This section determines the biaxial strain in its plane at which Zr4Se7S (single layer) has a band gap of 0.714 eV, to within 0.030 eV, using PBE calculations in the unnamed code. Only a fixed set of settings could be run, namely -1.5, 0, +1.5 and +3 %.

The first run, at 0 %, gave 0.528 eV. The result lay below the target, and with only one run the direction was unclear. A run at −1.5 % gave 0.341 eV. From a straight line through the previous two runs, I estimated about +1.5 %. The nearest setting available was +1.5 %, where the value came out as 0.697 eV. This falls within the tolerance, and the search was complete.